For CdSnP2 (R3m), which strain along [0001] under uniaxial stress gives a volume per atom of 25.21 Å³? A result within 0.02 Å³ counts. We find out with PET-OMAD-S in UPET. Only a fixed set of settings can be run: -1.5, -0.75, 0, +0.75 and +1.5 %.

Our first setting is 0 %. It gives 25.24 Å³. With the value too high, we look to what we know: stretching a crystal usually gives it more volume. This points to −1.5 %, which gives 25.04 Å³. One result at −1.5 % and one at 0 % bracket the target. So we go to −0.75 %, in between. It gives 25.15 Å³. So no setting hits the target. The target, 25.21 Å³, falls between the results for −0.75 % and 0 %, two neighbouring settings, but both miss by more than the tolerance. The best we have is 0 %, which gives 25.24 Å³. A straight line between the two results would reach the target near −0.25 %.